At which biaxial strain in the (0001) plane does the volume per atom of SiSn (P-6m2) reach 26.86 Å³, within 0.07 Å³? We answer this with PET-OMat-S+D3(BJ) calculations in UPET 0.3.1. The settings available for the runs are -2.4, -1.6, -0.8 and 0 %, and no others.

We start at 0 % and get 27.01 Å³.

Our value is too high, and stretching a crystal usually gives it more volume. The search therefore moves to −1.6 %, where we get 26.30 Å³.

Between −1.6 % and 0 % the value crosses the target, so we place the next run at −0.8 %. The result is 26.65 Å³.

Neither −0.8 % nor 0 % gives a result within the tolerance, although the target of 26.86 Å³ lies between them and they are neighbours. The better of the two is 0 % with 27.01 Å³. A straight line through both results crosses the target near −0.33 %.